The minimum direct gap of Mg3ZnO4 (Pm-3m) depends on the shear strain between [001] and [110]. Target: 3.01 eV, tolerance 0.01 eV. Each run is an RPBE calculation in GPAW 26.7.0. The calculations cover 0, +1.2, +2.4 and +3.6 %. No other settings are available.

The first run is at 0 %. It gives 3.05 eV. Run one was made at an extreme setting and came out too high. That leaves settings on one side only. +2.4 % is next, with a result of 2.96 eV.

A linear estimate puts the target near +1.1 %. The run at +1.2 %, the nearest available, gives 3.01 eV. The result is close enough to 3.01 eV. The search ends here, after three runs.